# How to find the biaxial strain in the (001) plane that gives Ta (bcc) a wanted density

Our question is simple to state: what biaxial strain in the (001) plane brings the density of Ta (bcc) to 16.941 g/cm³, to within 0.010 g/cm³? Calculations with PET-OMAD-S in UPET 0.3.1 will tell us. Runs are available at 0, +1, +2 and +3 % and at no other settings.

We start at +3 % and get 16.727 g/cm³.

A value that is too low can be corrected with some basic physics: stretching a crystal usually lowers its density. So we move to +1 %. This gives 16.935 g/cm³.

This result is close enough to the target, so the search stops after two runs.